### Looking among crystals of space group P3m1 that contain germanium for a set volume per atom

Which of 15 crystals of space group P3m1 that contain germanium has a volume per atom of 11.17 Å³, to within 0.40 Å³? The volume per atom is calculated with SevenNet-0 in SevenNet, one candidate at a time.

Known in advance for every candidate is its mean atomic mass, given here.

| candidate | mean atomic mass (u) |
|---|---|
| MgZnGeO3 | 35.1 |
| Ge7Sn | 78.4 |
| ZrTiGeO6 | 34.2 |
| Si4GeSnC4 | 35.2 |
| GeSnCO | 54.8 |
| Zn3GeO4 | 41.6 |
| Si7Ge4SnC4 | 40.9 |
| Co2Ni2SiGe | 56.0 |
| Si4GeSn2C5 | 40.2 |
| MgGeN2 | 31.2 |
| CdGeAsN | 68.5 |
| Zn4SiGeO8 | 35.0 |
| Si3GeO8 | 23.7 |
| Si3Ge5 | 55.9 |
| SnGeSiC | 57.9 |

Among crystals of space group P3m1 that contain germanium, a higher mean atomic mass has mostly gone with a larger volume per atom in earlier results. The search uses this as a guide, within crystals of space group P3m1 that contain germanium. Starting with ZrTiGeO6, the result is 10.09 Å³. Since the value is too low, Si4GeSn2C5 is chosen for its higher mean atomic mass of 40.2 u. Its result is 13.92 Å³. A straight line through the two latest results meets the target at a mean atomic mass of about 35.9 u. Si4GeSnC4 (35.2 u) is the nearest still untried, and it gives 13.41 Å³. That is too high, so next comes a crystal with a lower mean atomic mass: Zn4SiGeO8, at 35.0 u. It gives 11.42 Å³. The crystal matches the target of 11.17 Å³, so no further crystals need checking.